## Screening crystals of three elements for a target band gap

The search looks among 16 crystals of three elements for one with a band gap of 1.150 eV, to within 0.050 eV. Candidates are calculated one after the other with WC in Elk 10.4.9. The calculations start from structures that had already been relaxed with PBEsol. The table below gives the mean atomic mass of every candidate, which is known in advance.

| candidate | structure | mean atomic mass (u) |
|---|---|---|
| LuNi2Si2 | I4/mmm | 70 |
| LaNbO4 | P-4m2 | 49 |
| MgCdAg2 | Heusler | 88 |
| NaAgCl2 | P4/mmm | 50 |
| ZnGeN2 | R-3m | 42 |
| NaInSe2 | R-3m | 74 |
| Cd2SeS | P-4m2 | 84 |
| CaMg2Bi2 | P-3m1 | 101 |
| Cd2SeS | P6_3mc | 84 |
| KZnP | P-6m2 | 45 |
| TiTaAl2 | Pmmm | 71 |
| BaTiO3 | cubic perovskite | 47 |
| LaGaPb | P6_3/mmc | 139 |
| LaRu2Si2 | I4/mmm | 79 |
| Al4Sb3As | P-43m | 69 |
| HfSiSe | P4/nmm | 95 |

The choice is guided by a trend seen in earlier results for crystals of three elements: those with a higher mean atomic mass mostly show a smaller band gap.

The search starts with Al4Sb3As, whose band gap comes out as 0.742 eV. To bring the value up, a crystal with a lower mean atomic mass is chosen: NaAgCl2, at 50 u. It gives 1.135 eV. Since the value is within the tolerance, this crystal is the answer, and no further crystals need to be checked.